The aim is to find the strain along [0001] under uniaxial stress at which the mean nearest-neighbour distance of AlGa3P4 (P3m1) reaches 2.353 Å, within 0.001 Å. Calculations with LDA in GPAW 26.7.0 are used to answer this. Runs can be performed at -2, -1, 0, +1 and +2 %, and at no settings in between.

Starting from 0 %, the first result is 2.351 Å.

At this point the result is too low. It is known that stretching a crystal usually moves its atoms apart. This points the search toward +1 %, where the value is 2.353 Å. The result lies within the tolerance, and the search is complete after two runs.